The question here concerns Ca6SbAsN2 (Fm-3m): for what biaxial strain in the (110) plane is its volume per atom equal to 21.6 Å³, within 0.1 Å³? I address it with PBE, as implemented in VASP. The available data are limited to the settings -2.4, -1.2, 0, +1.2 and +2.4 %.

The run at +2.4 %, with which I began, gives 23.3 Å³. The search has so far produced a value that is too high. As stretching a crystal usually gives it more volume, the setting to try next is +1.2 %. Its result is 22.9 Å³. From the last two runs, a linear estimate puts the target at roughly -2.7 %. At -2.4 %, the nearest available setting, the result is 21.6 Å³. This lies within the tolerance of the target, so I end the search here, after three runs.